## Screening crystals that contain hafnium for a crystal with a given formation energy

We want to find, among 12 crystals that contain hafnium, one whose formation energy is -0.933 eV/atom to within 0.040 eV/atom. Each candidate is calculated in turn with PBE+D3(BJ) in GPAW 26.7.0.

We begin from the mean nearest-neighbour distance of each candidate, known from earlier calculations and shown in the table below.

```
candidate   structure  mean nearest-neighbour distance (Å)
HfWS4            Pmma                                 2.45
ZrHf2NbS8       P-3m1                                 2.53
Hf2TiSe6          R-3                                 2.60
Hf3Se2S4        P-3m1                                 2.58
ZrHfBr7Cl          P1                                 2.53
HfTeSe          P-3m1                                 2.73
Zr2HfSnSe8       C2/m                                 2.67
ZrHfSe4          C2/m                                 2.67
HfSnSe4          C2/m                                 2.69
Hf3Ti2Te10      P-3m1                                 2.82
ZrHfS4          P-3m1                                 2.55
HfPI             P3m1                                 2.68
```

Since earlier results for crystals that contain hafnium show that a larger mean nearest-neighbour distance mostly goes with a higher formation energy, this trend serves as a guide in the search.

1. A first calculation for HfSnSe4 yields a formation energy of -0.799 eV/atom.
2. The value lies above the target, so the next candidate should have a smaller mean nearest-neighbour distance. We choose Zr2HfSnSe8 (2.67 Å) and obtain -1.072 eV/atom.
3. Being below the target, this points to a larger mean nearest-neighbour distance, so we try HfPI at 2.68 Å. It yields -0.918 eV/atom.

The result agrees with -0.933 eV/atom within the tolerance, so this is the crystal that was sought.